Among 11 films with (100) faces, one with a work function of 4.0 eV to within 0.1 eV was sought. Candidates were calculated one at a time with PBE in VASP 6.6.1. Earlier calculations provide the mean nearest-neighbour distance of each candidate, as given in the table below.

| candidate | crystal structure | film | mean nearest-neighbour distance (Å) |
|---|---|---|---|
| LaAlGa(100) | – | 13 Å, Al at the surface | 2.847 |
| Fe3Co2Ni(100) | Cmmm | 5.8 Å | 2.427 |
| Zr2InNi2(100) | P4/mbm | 3.6 Å | 2.564 |
| TiCoNiSi6(100) | I4mm | 7.3 Å | 2.351 |
| Ti5Co2Cu3(100) | – | 8 Å, Co at the surface | 2.482 |
| Ni3Sn(100) | Pmmn | 8.6 Å | 2.557 |
| FeNi(100) | C2/m | 8.2 Å | 2.454 |
| TiPtSi2(100) | Pmn2_1 | 7.1 Å | 2.427 |
| Nb2Mo3(100) | C2/m | 6.5 Å | 2.632 |
| Li3Mg2(100) | C2/m | 21.6 Å | 2.921 |
| Nb5W2Mo3(100) | – | 8 Å, W at the surface | 2.682 |

The choice of candidates was guided by earlier results for films with (100) faces, in which those with a larger mean nearest-neighbour distance mostly show a smaller work function. For Ni3Sn(100), the first candidate, the result is 4.7 eV. As the value is above the target, LaAlGa(100) is chosen next for its larger mean nearest-neighbour distance of 2.847 Å, and it gives 3.2 eV. Next, Nb5W2Mo3(100) is chosen, since its mean nearest-neighbour distance of 2.682 Å lies nearest to 2.692 Å, where a straight line through the last two results meets the target. It gives 3.8 eV. The linear estimate based on the last two results is a mean nearest-neighbour distance of about 2.627 Å. Of the candidates not yet calculated, Nb2Mo3(100) (2.632 Å) lies nearest and yields 4.0 eV. Hence this crystal is the one being looked for, and no further candidates need to be examined.